# Target lattice parameter a of Ba2TiSnO6 (P4/mmm) and the corresponding pressure

The question is at which pressure the lattice parameter a of Ba2TiSnO6 (P4/mmm) comes to 4.0402 Å, within 0.0040 Å. It was answered by calculations with rigid-ion Morse using LAMMPS. Calculations can be performed only at the following settings: 0, 2.5, 5 and 10 GPa.

The calculation at 10 GPa, the first of the series, gave 4.0050 Å. The result up to this point was too low. This, together with the fact that pressure usually shortens the lattice parameters, led to 2.5 GPa being calculated next, and 4.0603 Å was obtained.

A straight line through the last two runs reaches the target at about 5.2 GPa. The nearest available setting, 5 GPa, gave 4.0406 Å. This result is within the tolerance, so the search was concluded.